The task is to find, among 13 films that contain sodium, a crystal with an ionisation energy of 6.9 eV give or take 0.2 eV. We work through the candidates one by one, using HSE06@PBE in GPAW 26.7.0. The atomic positions and cell shapes were relaxed in advance, using r2SCAN.

From earlier calculations, we already know the band gap of each candidate. The table below lists these values.

```
candidate	crystal structure	film	band gap (eV)
Na2Be2O3(001)	P2_1/c	12.3 Å	4.6
NaSbO2(001)	C2/c	10.9 Å	2.7
NaH(001)	rock salt	12.0 Å	4.1
Na2PtC2(11-20)	P-3m1	9.1 Å	0.9
NaBiF6(001)	Fm-3m	13.0 Å	5.3
Na4ZnCdS4(001)	I222	10.9 Å	3.1
Na2PtH6(110)	Fm-3m	7.7 Å	4.7
Na2PdC2(11-20)	P-3m1	4.5 Å	2.0
Na3PN2O6(010)	Imm2	15.7 Å	4.2
NaReO4(101)	I4_1/a	9.8 Å	5.4
NaLaO2(11-20)	R-3m	5.4 Å	3.1
NaYS2(11-20)	R-3m	8.0 Å	3.6
Na4SeS(101)	P4/mmm	3.8 Å	3.0
```

We can use what earlier results tell us about films that contain sodium. In these, the ones with a larger band gap mostly also have a higher ionisation energy, and this steers the search.

First up is NaYS2(11-20). Its ionisation energy is 5.7 eV.

Too low. The next candidate should have a larger band gap, so we pick Na3PN2O6(010), with 4.2 eV, and get 6.5 eV.

A straight line through the last two results puts the target at a band gap of about 4.5 eV. Of the candidates left, Na2Be2O3(001) comes nearest (4.6 eV), and it gives 6.0 eV.

Na2Be2O3(001) did not behave as the rule of thumb suggested: its result moved away from the target. So the band gap is not the whole story, and we keep searching. We are too low, which points to a crystal with a larger band gap. With 5.3 eV, NaBiF6(001) fits, and it gives 11.8 eV.

A linear estimate from the last two results suggests a band gap of roughly 4.7 eV. Na2PtH6(110), with 4.7 eV, is the nearest candidate left, and its result is 6.9 eV.

With that, this crystal meets the target of 6.9 eV, and no further candidates need checking.